### Target density across crystals of space group P-4m2 that contain selenium

One at a time, 9 crystals of space group P-4m2 that contain selenium are calculated with r2SCAN in the unnamed code until one reaches a density of 4.30 g/cm³, within 0.06 g/cm³. Each candidate's mean atomic mass is known in advance and listed below.

| candidate | mean atomic mass (u) |
|---|---|
| MgCdSe2 | 73.7 |
| Cd2TeSe | 107.8 |
| Al3CuAs2Se2 | 56.5 |
| Mg4Te3Se | 69.9 |
| Al3AgAs2Se2 | 62.1 |
| Ca2CdSe2F2 | 55.5 |
| Hg2TeSe | 151.9 |
| Al3AuAs2Se2 | 73.2 |
| AlAgSe2 | 73.2 |

Within crystals of space group P-4m2 that contain selenium, earlier results indicate that the density is mostly higher where the mean atomic mass is higher. This guides which candidate comes next. The first candidate is AlAgSe2, with a density of 4.94 g/cm³. This is too high, so the next candidate has a lower mean atomic mass: Al3CuAs2Se2, at 56.5 u. It gives 4.22 g/cm³. A higher mean atomic mass should raise the result, so Al3AgAs2Se2 (62.1 u) follows and gives 4.33 g/cm³. This is the crystal the search was looking for.